We seek, among 12 crystals of space group R3m, a crystal with an elastic constant C44 of 103.38 GPa to within 3.00 GPa. Each candidate is calculated in turn with PET-OMat-S, using UPET 0.3.1.

The volume per atom of each candidate is already known from earlier calculations and is listed in the following table.

```
candidate,volume per atom (Å³)
Ga3B2P5,17.0
CoCuAg2,14.7
Cd5Hg3SeS7,26.9
In5SbAs3P,30.3
BaZn2Ni,23.1
ZnIn3Pt2,21.6
Li3Ti2Ir3B,12.9
Al2Cu2Ag,14.6
Be5Hg2TeS6,18.8
TaSi6C7,11.0
NiGeTeS,19.0
Al5Ga2N7,11.0
```

Earlier results for crystals of space group R3m show that those with a larger volume per atom mostly have a lower elastic constant C44. This guides the choice among the candidates. We begin with Cd5Hg3SeS7, for which the calculation gives 14.78 GPa. The value is below the target, and the next candidate is therefore Al5Ga2N7, whose volume per atom of 11.0 Å³ is smaller. Its result is 102.58 GPa. This is the crystal that was sought, and the search ends here.